Take 13 crystals that contain lutetium. We're looking for a formation energy of -2.826 eV/atom, to within 0.100 eV/atom. We compute one candidate at a time, with PBE in VASP.

First, the mean nearest-neighbour distance of each candidate. These come from earlier calculations.

| candidate | mean nearest-neighbour distance (Å) |
|---|---|
| LaLuTa2O8 (P-1) | 1.98 |
| CaLuAl4Ge4 (P2/m) | 2.63 |
| Lu2YAl3O9 (Cmmm) | 1.98 |
| LuYAl2O6 (P-3m1) | 1.94 |
| Lu3ZrP4 (Pm-3m) | 2.73 |
| Lu3TaO7 (Cmcm) | 2.07 |
| Lu2Ru3Si5 (Ibam) | 2.50 |
| Sr2LuVO6 (P4/mmm) | 2.14 |
| LuInO3 (I4/mcm) | 2.14 |
| Lu2Zn17 (R-3m) | 2.62 |
| LuN (P4/nmm) | 2.24 |
| LuAlSe3 (C2/m) | 2.59 |
| LaLuMgO4 (I4mm) | 2.06 |

Here is a useful trend. Among crystals that contain lutetium, when the mean nearest-neighbour distance is larger, the formation energy is mostly higher too. Earlier results show this. We follow it. Start with Lu3TaO7. It comes out at -3.433 eV/atom. That's below the target. We go for a larger mean nearest-neighbour distance: LuN, with 2.24 Å. Result: -1.314 eV/atom. The value is too high, so we move to a smaller mean nearest-neighbour distance. We take Sr2LuVO6 (2.14 Å) and get -2.833 eV/atom. So this is the crystal we were looking for.